# Finding the share of Al replaced by Ga at which AlN (rock salt) reaches a target volume per atom

The question addressed here is the share of Al replaced by Ga needed for the volume per atom of AlN (rock salt) to reach 8.16 Å³ within 0.07 Å³. It is answered by CHGNet 0.3.0+D3(BJ) calculations run in the chgnet package. Calculations are available only at 0, 25, 50, 75 and 100 %.

The first run, at 50 %, gives 8.91 Å³.

A value above the target after one run leaves the direction open, so the next run is placed at 25 %. The result is 8.57 Å³.

This moved toward the target without reaching it. Continuing in the same direction to 0 % gives 8.14 Å³.

The value falls within the tolerance, which ends the search after three runs.

An interpolation between the calculated points puts exactly 8.16 Å³ at about 1.2 %.

The following table summarises every run discussed above, listed in the order of execution.

```
share replaced (%)	volume per atom (Å³)
50	8.91
25	8.57
0	8.14
```